Searching crystals of space group P-42m for a target elastic constant C13

Using PET-OMat-S in UPET, I calculate the elastic constant C13 of 14 crystals of space group P-42m one at a time until one gives 59.3 GPa within 4.0 GPa. I list below the mean nearest-neighbour distance of each candidate, as known from earlier calculations.

| candidate | mean nearest-neighbour distance (Å) |
|---|---|
| Al4SbAs2P | 2.47 |
| ScAl2InN4 | 1.98 |
| NaLi2CuMoSe4 | 2.53 |
| In4SbAs2P | 2.67 |
| YAl2GaN4 | 1.99 |
| In4As2PN | 2.41 |
| CaCdCu4Sn2S8 | 2.39 |
| ScAlGa2N4 | 1.96 |
| B4As2PN | 1.84 |
| ZnGa6SiN8 | 1.89 |
| Mn3ZnF8 | 2.10 |
| AlGa2AsN4 | 1.97 |
| Cu2AuAsSe4 | 2.45 |
| B4SbAs2P | 2.07 |

Among crystals of space group P-42m, those with a larger mean nearest-neighbour distance have mostly shown a lower elastic constant C13 in earlier results. I relied on this when selecting candidates. I start with ScAl2InN4, whose elastic constant C13 comes out at 123.0 GPa. To bring the value down, I pick Cu2AuAsSe4, with a larger mean nearest-neighbour distance (2.45 Å), and get 52.5 GPa. A linear estimate from the last two results points to a mean nearest-neighbour distance near 2.40 Å. The closest remaining candidate is CaCdCu4Sn2S8, at 2.39 Å, which gives 51.5 GPa. The result for CaCdCu4Sn2S8 moved away from the target, against the rule of thumb, so the mean nearest-neighbour distance is not all that counts. I continue the search. To bring the value up, I pick Mn3ZnF8, with a smaller mean nearest-neighbour distance (2.10 Å), and get 60.1 GPa. It matches the target of 59.3 GPa, so the search ends with this crystal.